In this example, the question is which of 11 crystals of space group P3m1 has a Fermi velocity of 2.0 ×10⁵ m/s, within 0.1 ×10⁵ m/s. We calculate the Fermi velocity for one candidate at a time, using r2SCAN in VASP. Before these calculations, the crystal structures had been relaxed with PBE. The following table shows the mean atomic mass of each candidate, known in advance.

| candidate | mean atomic mass (u) |
|---|---|
| Al2NiRh | 54 |
| ZnInNiSb | 90 |
| InCoCu | 79 |
| HfNbCN | 74 |
| Co2NCl | 42 |
| Nb2CO | 53 |
| NiIrRu2 | 113 |
| CoNiRu2 | 80 |
| Ni2BrN | 53 |
| TiAl2Ag | 52 |
| Nb2PC | 57 |

Among crystals of space group P3m1, those with a higher mean atomic mass have mostly shown a higher Fermi velocity in earlier results. That rule guides the choice here.

1. To start, we calculate TiAl2Ag and obtain 2.4 ×10⁵ m/s.
2. That is too high, so next is a crystal with a lower mean atomic mass: Co2NCl, at 42 u. It gives 2.0 ×10⁵ m/s.

This crystal matches the target, which ends the search after two runs.